**Tuning the lattice parameter a of BN (single layer) by share of B replaced by Al**

The lattice parameter a of BN (single layer) is to reach 2.5024 Å, within 0.0200 Å, by choice of the share of B replaced by Al. Runs use PBE+D3 in Quantum ESPRESSO. Runs are possible only at the following settings: 0, 25, 50 and 75 %.

The search starts at 25 %, with a result of 2.6795 Å.

Too high. With one run the direction is unknown, so a second run is made at 0 %: 2.5104 Å. The result is within the tolerance, and the search stops.